Transverse speed of sound among crystals that contain carbon

Among 12 crystals that contain carbon, a crystal with a transverse speed of sound within 0.09 km/s of 4.74 km/s is sought. Each candidate is calculated in turn with PET-MAD-S 1.6, using UPET 0.3.1. For all candidates, the mean atomic mass is known in advance:

| candidate | structure | mean atomic mass (u) |
|---|---|---|
| Mo3Si5C8 | P3m1 | 33 |
| Ta2VCN2 | P3m1 | 75 |
| Nb5MoAs3C3 | P3m1 | 68 |
| Ge3C | P-4m2 | 57 |
| TaNb2CN2 | P-6m2 | 68 |
| Si4SnC5 | I-4m2 | 29 |
| Si5GeSnC5 | Pm | 33 |
| ZrTa5C6 | C2/m | 89 |
| Sn5PbC6 | P3m1 | 73 |
| SiPbC2 | I-42d | 65 |
| Ta2C | CdI2 type | 125 |
| Ge4C | I-4m2 | 61 |

Among crystals that contain carbon, a higher mean atomic mass has mostly gone with a lower transverse speed of sound in earlier results, and the search uses this as a guide. A first calculation for Si4SnC5 gives 5.98 km/s. Above the target, the search moves to a higher mean atomic mass and takes Ge4C (61 u). This gives 3.23 km/s. The value is too low, so we turn to Mo3Si5C8, whose mean atomic mass is lower at 33 u. Its result is 4.77 km/s. This result lies within the tolerance, so this crystal is the one looked for.